### Adjustment of strain along [001] under uniaxial stress to set the volume per atom of Ga3Sb2As (I-4m2)

The aim was to find the strain along [001] under uniaxial stress at which the volume per atom of Ga3Sb2As (I-4m2) reached 26.685 Å³, within 0.020 Å³. This was answered with PBEsol calculations in VASP 6.6.1. No runs were possible between or beyond the listed settings, which were -2.4, -1.2, 0, +1.2 and +2.4 %.

The first run, at 0 %, gave 26.554 Å³. The result up to this point was too low, and stretching a crystal usually gives it more volume. The search therefore went on with +2.4 %, which gave 26.801 Å³. From the last two runs, a linear estimate pointed to about +1.3 %. At +1.2 %, the nearest setting available, the result was 26.676 Å³. The result fell within the tolerance, and no further runs were needed.